## Determination of the strain along [100] under uniaxial stress that gives HfTa2C3 (I4/mmm) a prescribed density

This entry determines the strain along [100] under uniaxial stress at which HfTa2C3 (I4/mmm) attains a density of 13.69 g/cm³, within a tolerance of 0.01 g/cm³. The calculations use PBE and were run in the unnamed code. The available settings are restricted to -0.8, 0, +0.8 and +1.6 %, and no intermediate values can be computed.

A first calculation at 0 % yields 13.75 g/cm³. The value obtained so far is too high. Since stretching a crystal usually lowers its density, the next run is made at +1.6 %, which gives 13.64 g/cm³. Drawing a straight line through the two most recent results, one expects the target at roughly +0.87 %. At +0.8 %, the nearest setting to this, the value is 13.69 g/cm³. The deviation from the target is within the tolerance, and the search ends here.